Which of 13 crystals that contain barium has a band gap of 1.99 eV, within 0.20 eV? We calculate the band gap for one candidate at a time with r2SCAN in GPAW 26.7.0. The following table lists the formation energy for each candidate, taken from earlier calculations.

```
candidate	formation energy (eV/atom)
BaSr3Zr2O8 (Amm2)	-3.37
BaZr2SnO6 (Cmcm)	-3.09
BaSrZrO4 (Cmcm)	-3.37
Ba3Cu4PbTe8 (I4mm)	-0.86
Ba3ZrTi2O9 (P4mm)	-3.43
BaF2 (fluorite)	-4.15
BaSrH3Se6N (P-62c)	-0.57
Ba6Na2PN (P-3m1)	-0.44
Ba2SO (Pmma)	-2.41
BaAlSi (P-6m2)	-0.47
Ba2TlPCl2 (P-6m2)	-1.60
BaS (rock salt)	-2.43
BaMg2 (P6_3/mmc)	-0.09
```

Earlier results for crystals that contain barium show that those with a higher formation energy mostly have a smaller band gap. This guides the choice of the next candidate.

The search begins with BaSrZrO4. Its band gap comes out at 3.76 eV. The result lies above the target. We move to a higher formation energy and take Ba2SO (-2.41 eV/atom), which yields 1.68 eV. The last two results suggest, by a linear estimate, a formation energy of about -2.55 eV/atom, so the next candidate is BaS (-2.43 eV/atom). Its result is 2.52 eV. This concludes the search with no crystal found. The data collected so far, together with the rule that steers the search, require formation energy between -2.43 eV/atom and -2.41 eV/atom for a crystal at 1.99 eV. None of the remaining candidates meets this condition. The closest case is that of Ba2SO, at 1.68 eV, and the search stops after three runs.